Calculations with PBE in VASP are used to find which of 17 crystals that contain zinc has a volume per atom of 8.5 Å³. Candidates are taken one by one, and a deviation of up to 0.8 Å³ is accepted. The table below gives the mean atomic mass of each candidate, known in advance.

```
candidate	structure	mean atomic mass (u)
Zn2Cu	I4/mmm	64.8
ZnO	P1	40.7
ZnCuH3	cubic perovskite	26.4
ZnAuF3	P4/mmm	63.9
SrSc3Zn	Cmmm	57.6
Mg5ZnS6	P31m	31.6
Zn2InO	P4/mmm	65.4
ZnS7	P2	36.2
Mg2ZnO3	P4mm	27.0
ZnSnN	P1	66.0
Zn2O5	P-3m1	30.1
Zn2Cl	P4/mmm	55.4
ZnBe2Te3	I-4m2	77.7
ZnO	I-43m	40.7
ZnCdSe4S2	Cmmm	69.7
Zn2BeTe3	P2_1	87.1
ZnBe3Se	P4/mmm	34.3
```

For crystals that contain zinc, earlier results show that the volume per atom is mostly larger where the mean atomic mass is higher. This helps in choosing which candidate to try.

1. First comes ZnBe2Te3, with a volume per atom of 24.9 Å³.
2. Since the value is too high, ZnBe3Se is chosen next for its lower mean atomic mass, 34.3 u. It gives 13.7 Å³.
3. The value lies above the target, so the next candidate needs a lower mean atomic mass. ZnCuH3, with 26.4 u, gives 8.8 Å³.

This crystal is the one that was looked for, and the search ends after three runs.